The task is to find, among 10 crystals of three elements, one with a volume per atom of 30.41 Å³, within 0.80 Å³. Candidates are calculated one by one with MACE-MPA-0 in MACE.

The mean atomic mass is known for all of them. It is listed below.

```
candidate         mean atomic mass (u)
NbMoN2 (Imm2)                    54.22
Ti3WO8 (Cmmm)                    37.95
Sn2TeSe (P-6m2)                 111.00
CaSe4S (Cmcm)                    64.67
La2CoO4 (I4/mmm)                 57.25
ZrSiO4 (P2_1/m)                  30.55
CaSeO4 (P6_222)                  30.51
ZnCd5Se6 (C2/m)                  91.77
MgNb2O5 (Cmcm)                   36.26
LaNi4Cu (P-6m2)                  72.87
```

In crystals of three elements, the volume per atom is mostly larger where the mean atomic mass is higher. Earlier results show this, and we use it to choose.

Start with Ti3WO8. Result: 11.12 Å³.

Since the result is too low, the next candidate has a higher mean atomic mass. This is Sn2TeSe, with 111.00 u. Its result: 30.53 Å³.

This crystal matches the target 30.41 Å³. The search stops after two runs.